## Finding the pressure at which GaN (wurtzite) reaches a target band gap

The question is at which pressure the band gap of GaN (wurtzite) reaches 1.951 eV, within 0.010 eV. This can be answered with calculations using PBEsol in Quantum ESPRESSO 7.5. Only the following settings can be run: 0, 1.5, 3, 4.5 and 6 GPa.

The first run, at 0 GPa, gives 1.896 eV. The first run used a setting at one end of the range, and its value came out too low. That leaves only the settings on one side, so the next run uses 1.5 GPa. It gives 1.946 eV. That counts as a match for the target, and the search is finished after two runs.